Here are 8 films with (11-20) faces that contain selenium. We want one whose electron affinity comes to 3.701 eV, within 0.030 eV. Candidates are calculated one after another with WC in SIESTA 5.4.2. The crystal structures were relaxed beforehand with PBEsol. The following table shows the band gap of each candidate. These values come from earlier calculations.

```
candidate,crystal structure,film,band gap (eV)
MgCdSeS(11-20),R3m,8.3 Å,2.37
ZnCd2Te2Se(11-20),P3m1,4.4 Å,2.30
SnPb4TeSe4(11-20),R3m,6.5 Å,0.45
Tl3AsSe3(11-20),R3m,14.7 Å,0.87
GeSn2Te2Se(11-20),P3m1,6.4 Å,0.39
MgCd4Te2Se3(11-20),R3m,4.4 Å,2.37
ZnBe3Se2S2(11-20),R3m,9.0 Å,1.95
Pb2SeS(11-20),R-3m,8.5 Å,1.15
```

Among films with (11-20) faces that contain selenium, a larger band gap usually goes with a smaller electron affinity. The search uses this as a guide. We start with GeSn2Te2Se(11-20). The calculation gives 4.155 eV. This is above the target. A candidate with a larger band gap should help, and Pb2SeS(11-20) has one, at 1.15 eV. Its result is 3.390 eV. Following a straight line through the last two points leads to a band gap of about 0.84 eV. Among the remaining crystals, Tl3AsSe3(11-20) is closest, at 0.87 eV. It yields 3.689 eV. That result is close enough to the target of 3.701 eV. The search ends with this crystal.